A worked search: mean nearest-neighbour distance across crystals of three elements

In this example we search 16 crystals of three elements for one with a mean nearest-neighbour distance of 2.213 Å, within 0.030 Å. Each candidate's mean nearest-neighbour distance is calculated in turn with LDA in SIESTA 5.4.2.

The mean atomic mass is already known for all the candidates. It is listed below.

```json
[
  {"candidate": "Ga3BiP2 (I-4m2)", "mean atomic mass (u)": 80.0},
  {"candidate": "Si2Ge2Sn (Cm)", "mean atomic mass (u)": 64.0},
  {"candidate": "Zr2Hf2N3 (R3m)", "mean atomic mass (u)": 83.1},
  {"candidate": "VPbO2 (R-3m)", "mean atomic mass (u)": 72.5},
  {"candidate": "Ti2CuW3 (C2)", "mean atomic mass (u)": 118.5},
  {"candidate": "MnPtSb (half-Heusler)", "mean atomic mass (u)": 123.9},
  {"candidate": "Hf2Mo3N5 (I4/mmm)", "mean atomic mass (u)": 71.5},
  {"candidate": "In4AsN3 (Pmm2)", "mean atomic mass (u)": 72.0},
  {"candidate": "LiBiO2 (P-6m2)", "mean atomic mass (u)": 62.0},
  {"candidate": "Co2IrSn3 (Cmmm)", "mean atomic mass (u)": 111.0},
  {"candidate": "Ga2PN (P-4m2)", "mean atomic mass (u)": 46.1},
  {"candidate": "ZnIn2Te4 (I-4)", "mean atomic mass (u)": 115.1},
  {"candidate": "HfTaSi2 (P4/mmm)", "mean atomic mass (u)": 103.9},
  {"candidate": "ZrSi2O6 (C222)", "mean atomic mass (u)": 27.0},
  {"candidate": "TiSiC2 (R3m)", "mean atomic mass (u)": 25.0},
  {"candidate": "CuRh2S4 (spinel)", "mean atomic mass (u)": 56.8}
]
```

In earlier results for crystals of three elements, the mean atomic mass and the mean nearest-neighbour distance mostly rise together, with a higher mean atomic mass going with a larger mean nearest-neighbour distance. This tells us which candidate to pick.

The first candidate is VPbO2. Its mean nearest-neighbour distance comes out as 2.124 Å. That falls short of the target, so we choose a candidate with a higher mean atomic mass, namely Zr2Hf2N3 at 83.1 u. The calculation gives 2.231 Å. That is close enough to the target of 2.213 Å, so the search ends with this crystal.